### The volume per atom of crystals that contain molybdenum and the choice of a suitable crystal

From 11 crystals that contain molybdenum, a crystal is to be identified whose volume per atom is 11.7 Å³, within 0.4 Å³. The volume per atom is obtained one candidate at a time from LDA calculations in Quantum ESPRESSO 7.5.

Already known for all candidates is the mean atomic mass, listed in the table below.

```
candidate	mean atomic mass (u)
ZrTiMo2N4 (Pmm2)	48.38
TaMo (CsCl type)	138.45
WMo3N4 (P3m1)	65.96
Sr2CrMoO6 (P4/mmm)	41.92
NbMo3 (Cmmm)	95.19
MoO2 (P4_2/mnm)	42.65
KMo3Te3 (P6_3/m)	101.39
MoTeS (R3m)	85.20
VMo (CsCl type)	73.45
BaSrZnMoO6 (F-43m)	48.23
HfMoSi2C4 (P3m1)	47.33
```

Earlier results for crystals that contain molybdenum show that those with a higher mean atomic mass mostly have a larger volume per atom. This guides the choice of candidates.

The first candidate is MoTeS, whose volume per atom comes out as 19.9 Å³.

Since the value is too high, a candidate with a lower mean atomic mass is chosen, namely Sr2CrMoO6 (41.92 u). The calculation gives 11.4 Å³.

As this agrees with the target value of 11.7 Å³ within the tolerance, this crystal is the one sought.